### Screening crystals of space group P4/mmm for a target density of states near the Fermi level

Using the unnamed code with r2SCAN+SOC, the density of states near the Fermi level is calculated for one of 10 crystals of space group P4/mmm after another, until one comes within 0.020 states/eV per atom of 0.697 states/eV per atom. Before these calculations, all structures had been relaxed with PBEsol.

The mean atomic mass of each candidate is already known and listed below.

| candidate | mean atomic mass (u) |
|---|---|
| ZrHf3C4 | 84.3 |
| Zr2CN | 52.1 |
| Hf3TaC4 | 95.6 |
| Ta2RuW | 161.7 |
| Hf3TiC4 | 78.9 |
| TiNbRu2 | 85.7 |
| CdHgO2 | 86.2 |
| TiRu2W | 108.5 |
| TiRu2Mo | 86.5 |
| TiTaRu2 | 107.7 |

Earlier results for crystals of space group P4/mmm show that those with a higher mean atomic mass mostly have a higher density of states near the Fermi level, which helps guide the choice.

The first crystal calculated is TiNbRu2. Its density of states near the Fermi level is 0.670 states/eV per atom. That is too low, so the next candidate has a higher mean atomic mass: TiRu2Mo, with 86.5 u. It gives 0.686 states/eV per atom. So this is the crystal in question, and the search stops after two runs.